This search looks for the thickness of a film with (110) faces that brings the band gap of Na2Se (antifluorite) to 2.65 eV, to within 0.01 eV, using r2SCAN calculations in VASP. The workflow accepts 4.8, 9.7, 14.5 and 19.3 Å as settings and no others.

The initial run is made at 19.3 Å and gives 2.53 eV. With the first run at an end of the range and its value too low, only one direction is left to explore. The workflow continues with 14.5 Å: 2.55 eV. The last step was in the right direction but short of the target. The run at 9.7 Å yields 2.60 eV. The result moved toward the target but fell short, so the next run is at 4.8 Å, further on. It gives 2.65 eV. That lies within the tolerance, which ends the search.